Calculations with PBE in CP2K 2026.2 are used to find, among 8 sheets that contain sulfur, a crystal whose ionisation energy equals 6.259 eV to within 0.030 eV. Only one candidate is calculated at a time. Prior to these calculations, all structures had been relaxed with r2SCAN+D3(BJ). The band gap of each candidate, known from earlier calculations, is listed in the following table.

| candidate | form | band gap (eV) |
|---|---|---|
| WMoS4 | single layer | 1.71 |
| W2MoS6 | single layer | 1.66 |
| HfSn3S8 | single layer | 0.83 |
| Hf2TiS6 | single layer | 0.67 |
| WMoSe2S2 | single layer | 1.62 |
| Hf3Se5S | single layer | 0.83 |
| HfSeS | single layer | 0.94 |
| HfTiS4 | 2 layers | 0.53 |

For sheets that contain sulfur, a larger band gap has been found in earlier results to go mostly with a lower ionisation energy, and the selection was guided accordingly.

Starting with Hf3Se5S, a value of 5.852 eV is obtained. A crystal with a smaller band gap is required because the result lies below the target. HfTiS4, with a band gap of 0.53 eV, is calculated next and gives 6.238 eV. This crystal is thus the one sought, and no further candidates were calculated. In total, two runs were made.